# Choosing the share of Nb replaced by Ta for NbN (NiAs type) to reach a set lattice parameter c

The question here is at which share of Nb replaced by Ta the lattice parameter c of NbN (NiAs type) reaches 5.580 Å, within 0.002 Å. We answer it with r2SCAN calculations in the unnamed code. The calculations are restricted to the following settings: 0, 16.7, 50, 83.3 and 100 %.

At 83.3 %, the starting point, the result is 5.621 Å. That result is too high. To see which direction lowers it, a second run is made at 16.7 %, giving 5.588 Å. Drawing a straight line through the two most recent points gives roughly 1 % for the target. The closest setting we can use is 0 %, and it yields 5.581 Å. The search is therefore complete after three runs.